It was to be found at which share of Te replaced by Se the mean nearest-neighbour distance of TiSn3Te4S4 (C2/m) comes to 2.65 Å, within 0.01 Å. For this, calculations were run with PBEsol in CP2K. Only 0, 25, 50, 75 and 100 % are available as settings for these runs.

At 50 %, the first run gave 2.60 Å. Too low a value was obtained, and one run does not show which way to go. A second run at 100 % gave 2.56 Å. The direction was wrong, so the search turned to the other side, to 25 %, which gave 2.63 Å. From a straight line through the last two runs, the target is expected at about 4 %. The closest available setting is 0 %, and it gave 2.65 Å. With this result the target of 2.65 Å is reached within the tolerance, and the search was ended after four runs.